We want the biaxial strain in the (010) plane that brings the in-plane stress of Ti3WSi4 (Pmm2) to 2.236 GPa. A deviation of up to 0.200 GPa is accepted. The runs use PBEsol, in ABINIT 10.8.3. Only a fixed set of settings is allowed: -1, -0.5, +0.5 and +1 %.

To begin, we take −1 %. This yields −2.612 GPa. The current value is too low. It is known that more stretching needs more tensile stress. This points towards −0.5 %, which gives −1.257 GPa.

Fit a straight line to the last two points. It meets the target at about +0.79 %. So the next run is at +1 %, the nearest setting, and gives 2.272 GPa. That lies within the tolerance. The search is complete after three runs.